We ask at which biaxial strain in the (0001) plane the mean nearest-neighbour distance of VCr3Si4 (R3) reaches 2.3108 Å, within 0.0020 Å, and answer this with calculations using LDA in SIESTA. Only the settings 0, +0.8, +1.6 and +2.4 % enter the calculations, so the answer must come from among them.

We begin at +2.4 % and obtain 2.3156 Å. The current result is too high, and stretching a crystal usually moves its atoms apart. The next run therefore uses +0.8 % and yields 2.2999 Å. The linear estimate from the last two runs points to about +1.91 %. We run the nearest available setting, +1.6 %, and obtain 2.3074 Å. Between the adjacent settings +1.6 % and +2.4 %, the result passes through 2.3108 Å, but neither setting comes within the tolerance. Of the two, +1.6 % lies closer, giving 2.3074 Å. Interpolating linearly, the target corresponds to roughly +1.93 %.

All of these runs appear in the following table, in the order in which they were carried out.

| strain (%) | mean nearest-neighbour distance (Å) |
|---|---|
| 2.4 | 2.3156 |
| 0.8 | 2.2999 |
| 1.6 | 2.3074 |